**Locating the pressure at which Os (hcp) attains a required change in volume per atom**

The aim here is to find the pressure for which Os (hcp) has a change in volume per atom of -0.655 %, to within 0.050 %. Calculations were carried out with the unnamed plane-wave code at the PBEsol level. Runs are available at 1.5, 3, 4.5 and 6 GPa and at no other settings.

The initial setting of 6 GPa results in -1.335 %. Since the first run was made at an extreme setting and the value obtained was too low, the remaining settings all lie on one side. Of these, 4.5 GPa is the next, and it gives -1.011 %. A linear estimate based on the last two points places the target near 2.9 GPa. We therefore ran at 3 GPa, the closest setting available, and obtained -0.680 %. This lies within the tolerance, and the search ends here.